Determination of the uniaxial strain along z that gives Ga2O3 (corundum) the required minimum direct gap

Calculations with LDA in the unnamed plane-wave code are carried out at several settings of uniaxial strain along z in order to determine where the minimum direct gap of Ga2O3 (corundum) reaches 3.22 eV, within 0.02 eV. The set of admissible settings is restricted to 0, +0.75, +1.5, +2.25 and +3 %.

An initial calculation at 0 % yields 3.31 eV. At the extreme setting used first, the computed value is too high. The remaining settings lie on a single side, and +0.75 % is taken next. It gives 3.22 eV. This value agrees with the target of 3.22 eV within the tolerance, so no further run is required.